Search over 13 crystals that contain gallium for a Debye temperature of 201.0 K within 8.0 K. Method: PET-OMAD-S in UPET, one candidate per run.

Earlier calculations give the mean nearest-neighbour distance of each candidate:

```
candidate            mean nearest-neighbour distance (Å)
SrGa2Ag3 (P6/mmm)                                 2.7897
ScAlGaBP4 (Pm)                                    2.1837
GaCdCu (Pmmm)                                     2.5525
AlGaBiAs (Pmm2)                                   2.5545
Ga2In2SbP3 (Amm2)                                 2.4575
Al3GaSb2AsP (Pm)                                  2.4665
AlGa2In2SbAs4 (Cm)                                2.5048
Ga3NiRu2 (P-3m1)                                  2.5305
SrGa4 (Fmmm)                                      2.7116
GaIn4Sb5 (I-4m2)                                  2.7753
AlGa2In3As6 (C222)                                2.5134
Al3GaTe2S4 (Cm)                                   2.3383
Al4Ga4Sb6PN (I-42m)                               2.4421
```

Guide: for crystals that contain gallium, earlier results show a lower Debye temperature mostly where the mean nearest-neighbour distance is larger. The first candidate is Al4Ga4Sb6PN, with a Debye temperature of 278.1 K. Too high, hence AlGaBiAs, with mean nearest-neighbour distance 2.5545 Å, which is larger. It gives 230.5 K. The result is too high. SrGa4, with the larger mean nearest-neighbour distance of 2.7116 Å, follows and gives 197.7 K. This matches 201.0 K within the tolerance, so this crystal is the one looked for.